This search looks for the biaxial strain in the (0001) plane that brings the volume per atom of AlInFe2Co4 (R-3m) to 12.98 Å³, to within 0.05 Å³, using PBE calculations in the unnamed code. Calculations can be performed at 0, +1.2, +2.4 and +3.6 % only.

The first run, at 0 %, gives 12.47 Å³. +1.2 % is chosen next because the value is too low and stretching a crystal usually gives it more volume. The calculation returns 12.67 Å³. The linear estimate from the last two runs is about +3.1 %. The run at +3.6 %, the closest available setting, gives 13.12 Å³. Drawing a straight line through the last two results puts the target near +2.9 %. The next run uses +2.4 % and gives 12.89 Å³. Between +2.4 % and +3.6 % the result passes the target of 12.98 Å³, but both values stay outside the tolerance and no further setting is available. The best result is 12.89 Å³, at +2.4 %. A straight line through the two results reaches the target at about +2.9 %.